For GaBN2 (P3m1) we are looking for the thickness of a film with (11-20) faces that gives a band gap of 2.095 eV, with a tolerance of 0.020 eV. The calculations use PBEsol in Quantum ESPRESSO. The list of possible settings is short: 4.3, 5.7, 7.2 and 8.6 Å. Nothing outside that list can be run.

First we try 8.6 Å. The result is 2.145 eV. Since the first run sat at one end of the range and its value was already too high, there is only one direction left to go. So we move to 7.2 Å, which gives 2.099 eV. That meets the target: at 7.2 Å the value is 2.099 eV, close enough to 2.095 eV. It took two runs in total.